# Reaching a set in-plane stress in ZrPtGe (half-Heusler) by varying the biaxial strain in the (111) plane

The question is which biaxial strain in the (111) plane gives ZrPtGe (half-Heusler) an in-plane stress of 2.464 GPa, to within 0.500 GPa. I answered it with MACE-MPA-0 calculations in MACE. Runs are only available at -2, -1, +1 and +2 %.

I started at -2 % and got -5.744 GPa. More stretching needs more tensile stress. With the current value too low, that points to -1 %, and the run there gives -2.814 GPa. The last two runs, joined by a straight line, put the target near +0.8 %. The closest available, +1 %, gives 2.655 GPa. That meets the target of 2.464 GPa within the tolerance, so no further runs are needed.